### Which strain along [010] under uniaxial stress gives NbMnSi2 (P2_1) the wanted volume per atom

We search for the strain along [010] under uniaxial stress that brings the volume per atom of NbMnSi2 (P2_1) to 13.675 Å³, allowing 0.010 Å³, using PBEsol in the unnamed code. The setting can take the values -0.8, 0, +0.8 and +1.6 %, and runs at intermediate settings are not possible.

Starting from 0 %, the calculation returns 13.610 Å³. The value so far is too low. Since stretching a crystal usually gives it more volume, the next run moves to +0.8 %. It gives 13.656 Å³.

The last step went the right way but not far enough, so we continue to +1.6 %. It gives 13.705 Å³. Between the neighbouring settings +0.8 % and +1.6 %, the result passes 13.675 Å³, but neither setting lands within the tolerance. The best available is +0.8 %, which gives 13.656 Å³. Interpolating linearly between the two results gives an estimate of about +1.11 %.